For LiSiBO4 (I-4), we look for the pressure that brings the band gap to 7.24 eV, allowing a tolerance of 0.04 eV. Each run is a calculation with PBEsol in VASP. The calculations are limited to a fixed set of settings, namely 0, 5, 10 and 15 GPa, and no values in between are available.

The first calculation is done at 10 GPa. It gives 6.98 eV. That is too low, and from one run we cannot tell which way to go. So we try 0 GPa as well, which gives 6.46 eV. The straight line through the two most recent results crosses the target close to 15.0 GPa. So we run at 15 GPa, the nearest setting, and get 7.21 eV. This result is within the tolerance, so the search is finished.